**Crystals that contain beryllium: locating a crystal by its band gap**

Question: which of 11 crystals that contain beryllium has a band gap of 1.206 eV, within 0.100 eV? Band gap was calculated one candidate at a time with HSE06 in VASP 6.6.1. The structures had been relaxed with r2SCAN beforehand.

Mean atomic mass is available for all candidates beforehand:

```
candidate	mean atomic mass (u)
BeCd3S4 (I-42m)	59.3
Mg4BeSe5 (I-4)	50.1
Be2TeSe (I-42d)	56.1
ZnBeS2 (P-4m2)	34.6
BeCdPb2As4 (I-42m)	104.4
ZnBeTe2 (P-4m2)	82.4
BeCdHgSe3 (P3m1)	93.2
BeCdTeSe (Pmm2)	82.0
BeGeN2 (I-42d)	27.4
KBe2BO3F2 (R32)	17.1
Zn3BeS4 (P-43m)	41.7
```

In crystals that contain beryllium, the mean atomic mass and band gap have mostly moved in opposite directions in earlier results: a higher mean atomic mass, a smaller band gap. That is used to pick the next candidate.

Starting with Mg4BeSe5, the band gap comes out as 3.748 eV. Above target, so the next candidate has a higher mean atomic mass: ZnBeTe2 at 82.4 u. It gives 2.572 eV. Too high. Moving to a higher mean atomic mass, I ran BeCdPb2As4 (mean atomic mass 104.4 u) and got 0.000 eV. Linear estimate from the last two points: mean atomic mass about 94.1 u. Nearest candidate left: BeCdHgSe3 at 93.2 u. Result: 1.163 eV. That is close enough to 1.206 eV to be within the tolerance, so this crystal is the one sought.